The ionisation energy was to come to 6.4 eV, within 0.1 eV, for one of 9 sheets that contain antimony. The candidates were calculated singly with HSE06 in VASP 6.6.1. Before these calculations, the structures had been relaxed with PBE+D3(BJ). The table below lists the band gap of each candidate, taken from earlier calculations.

```
candidate           form  band gap (eV)
Sb2Te3      single layer          1.024
SbBrO           2 layers          2.403
BiSb3Te5Se  single layer          1.036
MgSbSe3         3 layers          1.670
Sb4Se3S3    single layer          1.070
BiSbI6          2 layers          2.837
SbBr3           4 layers          2.931
Sb2Se3          2 layers          1.221
Sb2Te2O         2 layers          0.798
```

Among sheets that contain antimony, earlier results had shown that the ionisation energy was mostly higher where the band gap was larger. The candidates were picked with this in mind.

SbBr3 came first and gave an ionisation energy of 7.1 eV. Too high, so the search moved to a smaller band gap, choosing BiSbI6 at 2.837 eV. It gave 6.6 eV. Being too high, the result pointed to a smaller band gap. SbBrO (2.403 eV) was calculated next and gave 7.3 eV. Against the rule of thumb, SbBrO took the result further from the target. The band gap was clearly not the only factor, and the search continued. Being too high, the result pointed to a smaller band gap. MgSbSe3 (1.670 eV) was calculated next and gave 6.4 eV. This one fell within the tolerance and was taken as the result of the search for 6.4 eV.